# Finding the biaxial strain in the (11-20) plane that gives TiVC2 (R-3m) a target in-plane stress

The question addressed here is what biaxial strain in the (11-20) plane gives TiVC2 (R-3m) an in-plane stress of 5.62 GPa, to within 1.00 GPa. Each step is a calculation with r2SCAN, carried out in VASP. The available settings are limited to -2, -1, +1 and +2 %.

Starting at -2 %, the value obtained is -13.98 GPa. The value so far is too low. Since more stretching needs more tensile stress, the next run used -1 %, which gave -6.76 GPa.

The last two runs, joined by a straight line, point to about +0.7 %. Taking the nearest available setting, +1 %, gives 6.28 GPa. This meets the target within the tolerance, and the search finished after three runs.

The table below lists every run described above, in the order in which they were carried out.

<table>
<tr><th>strain (%)</th><th>in-plane stress (GPa)</th></tr>
<tr><td>-2</td><td>-13.98</td></tr>
<tr><td>-1</td><td>-6.76</td></tr>
<tr><td>1</td><td>6.28</td></tr>
</table>